Problem: at which biaxial strain in the (0001) plane does the density of states near the Fermi level of GePbSe3 (P3m1) reach 0.369 states/eV per atom, to within 0.007 states/eV per atom? This is answered by calculations with rVV10 in VASP 6.6.1. The runs are restricted to -3, -1.5, 0, +1.5 and +3 %, and no other settings are available.

The first run, at −1.5 %, gives 0.404 states/eV per atom. Since the result exceeds the target and one run gives no direction, we next try +1.5 % and obtain 0.470 states/eV per atom. A straight line through the last two runs reaches the target at about −3.1 %. The nearest available setting is −3 %, which gives 0.373 states/eV per atom. This meets the target: at −3 % the value is 0.373 states/eV per atom, against 0.369 states/eV per atom, after three runs.

Below is a summary of every run, listed in the order in which it was done.

<table>
<tr><th>strain (%)</th><th>DOS within 0.2 eV of the Fermi level (states/eV per atom)</th></tr>
<tr><td>−1.5</td><td>0.404</td></tr>
<tr><td>1.5</td><td>0.470</td></tr>
<tr><td>−3</td><td>0.373</td></tr>
</table>